### Adjusting the pressure to set the lattice parameter c of Al2InAs2P (I-4m2)

We sought the pressure at which Al2InAs2P (I-4m2) had a lattice parameter c of 17.18 Å, within 0.01 Å, and answered the question with r2SCAN in VASP 6.6.1. No settings other than 0, 0.5, 1 and 2 GPa could be used for the runs.

The first run, at 0 GPa, gave 17.26 Å. So far the result had been too high. It is known that pressure usually shortens the lattice parameters. The search therefore moved to 0.5 GPa, and this gave 17.22 Å. The last two runs, joined by a straight line, pointed to about 1.00 GPa. The next run was therefore made at 1 GPa, the nearest setting available, and gave 17.18 Å. Since the value was within the tolerance, the search concluded, having required three runs in all.